Finding the biaxial strain in the (10-10) plane that gives GaCuO2 (R-3m) the wanted minimum direct gap

At which biaxial strain in the (10-10) plane does the minimum direct gap of GaCuO2 (R-3m) come to 1.593 eV, within 0.008 eV? Calculations with PBEsol in VASP answer this. Calculations can be run only at the following settings: -0.5, 0, +0.5 and +1 %.

The search begins at 0 %. The result is 1.650 eV. The value is above the target. With only one run it is not yet clear which direction lowers it, so the next run is at +1 %, which gives 1.532 eV. A straight line through the last two runs reaches the target at about +0.48 %. The nearest available setting is +0.5 %, which gives 1.590 eV. The value falls within the tolerance of the target, which completes the search in three runs.